To find a volume per atom of 21.7 Å³ within 0.8 Å³ among 10 crystals that contain tellurium, the candidates are calculated one by one with PBE in VASP. For all candidates, the mean atomic mass is already available, as listed below.

```
candidate	structure	mean atomic mass (u)
Sn2Te6C	C222	113
HgPbTe2	P3m1	166
Be2Cd2TeS3	P3m1	58
RbDyCoTe3	Cmcm	115
MgSnPb3Te2Se3	Cm	126
Sc2GeTe4	R-3m	96
GeSnTe2	Pm	112
CdSnTe3	R3m	123
Cd6TeSe3S2	Cm	92
ZnBe3Te3S	R3m	63
```

The choice of candidates is guided by earlier results for crystals that contain tellurium, in which a higher mean atomic mass mostly coincides with a larger volume per atom.

The calculation for Sc2GeTe4, taken first, yields 32.4 Å³. This result is too high, so the next candidate has a lower mean atomic mass: Be2Cd2TeS3, with 58 u. It gives 22.1 Å³. With this result the search for a crystal matching 21.7 Å³ is complete.